Search among antimony-doped crystals that contain silicon for a target change in volume per atom

Among 11 antimony-doped crystals that contain silicon, one with a change in volume per atom of 1.4 % is sought. The tolerance is 0.1 %. Candidates are calculated one after another with HSE06 in the unnamed plane-wave code.

The table shows the distance to the site's neighbours for each candidate. These values were obtained in earlier calculations.

```
candidate    crystal structure                      defect  mean distance to neighbours (Å)
FeSi                 CsCl type  Sb-doped, cell of 32 atoms                             2.44
Cr3Si                    Pm-3n  Sb-doped, cell of 32 atoms                             2.68
Hf5Si3                P6_3/mcm  Sb-doped, cell of 32 atoms                             2.96
Cu2HgSiTe4               I-42m  Sb-doped, cell of 40 atoms                             2.84
SiO2                     I-42d  Sb-doped, cell of 48 atoms                             1.97
Y5Si3                 P6_3/mcm  Sb-doped, cell of 32 atoms                             3.27
Nb5Si3                P6_3/mcm  Sb-doped, cell of 32 atoms                             2.88
Zr3Ti3SiGe2              P-62m  Sb-doped, cell of 54 atoms                             2.87
TiSi                      Pnma  Sb-doped, cell of 32 atoms                             2.76
MgCu2SiS4               Pmn2_1  Sb-doped, cell of 32 atoms                             2.49
Pd2Si                    P-62m  Sb-doped, cell of 27 atoms                             2.71
```

For antimony-doped crystals that contain silicon, earlier results link distance to the site's neighbours and change in volume per atom. A higher value of one mostly comes with a lower value of the other. The choice of candidates follows this.

A first calculation for Sb-doped Pd2Si yields a change in volume per atom of 2.5 %.

The result is too high. So the search turns to a larger distance to the site's neighbours. The choice is Sb-doped Hf5Si3, at 2.96 Å. Its result is 1.5 %.

This value is close enough to the target. No further crystal is checked.